The aim is to find, among 9 crystals that contain sulfur, a crystal with a minimum direct gap of 2.826 eV, to within 0.060 eV. Each candidate is calculated in turn with LAK in VASP 6.6.1. All calculations start from structures relaxed with r2SCAN.

The table shows the mean atomic mass, which is known for all candidates.

```
candidate            mean atomic mass (u)
Mg3ZnS4 (C2/m)                       33.3
ScAl2InS6 (Cm)                       40.6
TiPbSO2 (P4/mmm)                     63.8
ZnSn2Pb3S6 (P4mm)                    93.1
PbSeS (P4/mbm)                      106.1
SnPb4Se2S3 (I4/mmm)                 120.2
HgPb2S3 (Immm)                      118.5
AgGaS2 (Pmn2_1)                      60.4
SrAgHS (P4/nmm)                      57.1
```

I rely on a trend from earlier results for crystals that contain sulfur: those whose mean atomic mass is higher mostly have a minimum direct gap that is smaller.

The search begins with SnPb4Se2S3, with a minimum direct gap of 0.656 eV. Below the target, so the next candidate should have a lower mean atomic mass. Mg3ZnS4, at 33.3 u, gives 2.829 eV. This crystal meets the target, which ends the search after two runs.